The density of states near the Fermi level of crystals that contain vanadium: looking for a match

The task is to find, among 10 crystals that contain vanadium, a crystal with a density of states near the Fermi level of 1.790 states/eV per atom give or take 0.050 states/eV per atom. We work through the candidates one by one, using PBEsol in the unnamed code.

Earlier calculations give us a starting point: the mean nearest-neighbour distance of each candidate, shown in the table below.

```json
[
  {"candidate": "VGaC2", "structure": "P3m1", "mean nearest-neighbour distance (Å)": 1.9414},
  {"candidate": "TaVWC2", "structure": "R3m", "mean nearest-neighbour distance (Å)": 2.1038},
  {"candidate": "Nb5V4W", "structure": "P4/mmm", "mean nearest-neighbour distance (Å)": 2.7188},
  {"candidate": "VSn2SbO6", "structure": "Pmm2", "mean nearest-neighbour distance (Å)": 1.9758},
  {"candidate": "VSi2", "structure": "Fddd", "mean nearest-neighbour distance (Å)": 2.4539},
  {"candidate": "Nb4VN5", "structure": "I4/mmm", "mean nearest-neighbour distance (Å)": 2.1253},
  {"candidate": "VRuSi4", "structure": "P4/mmm", "mean nearest-neighbour distance (Å)": 2.4775},
  {"candidate": "ZrVC2", "structure": "R-3m", "mean nearest-neighbour distance (Å)": 2.1621},
  {"candidate": "ZrV", "structure": "Cmmm", "mean nearest-neighbour distance (Å)": 2.7296},
  {"candidate": "VCo2Sn", "structure": "Heusler", "mean nearest-neighbour distance (Å)": 2.5706}
]
```

We can use what earlier results tell us about crystals that contain vanadium. In these, the ones with a larger mean nearest-neighbour distance mostly also have a higher density of states near the Fermi level, and this steers the search.

First up is VCo2Sn. Its density of states near the Fermi level is 1.158 states/eV per atom.

Too low. The next candidate should have a larger mean nearest-neighbour distance, so we pick ZrV, with 2.7296 Å, and get 1.781 states/eV per atom.

This crystal matches the target of 1.790 states/eV per atom, so the search ends after two runs.